# Matching a set value of shear modulus in a screen of crystals of two elements

It was to be determined which of 11 crystals of two elements has a shear modulus of 182 GPa within 7 GPa. Candidates were calculated one after the other using CP2K at the PBE level.

For each candidate, the mean nearest-neighbour distance was determined in earlier calculations. These values are listed in the following table.

| candidate | structure | mean nearest-neighbour distance (Å) |
|---|---|---|
| Li3Ga | Fm-3m | 2.77 |
| TlBr | rock salt | 3.40 |
| PtSn2 | fluorite | 2.85 |
| AgPb | CsCl type | 3.19 |
| AlAs | wurtzite | 2.48 |
| RhRu | P4/mmm | 2.70 |
| ZnTe | zinc blende | 2.68 |
| Nb3W | P4/mmm | 2.83 |
| HgS | zinc blende | 2.60 |
| HfRu | CsCl type | 2.81 |
| WC | rock salt | 2.18 |

Since, for crystals of two elements, a larger mean nearest-neighbour distance has mostly been accompanied by a lower shear modulus in earlier results, candidates are chosen with this in view. The search was started with Nb3W. Its shear modulus was found to be 38 GPa. The value falls short of the target. Accordingly, WC, whose mean nearest-neighbour distance is smaller at 2.18 Å, was calculated next and yielded 178 GPa. This crystal is therefore the one that was sought, and the search is ended.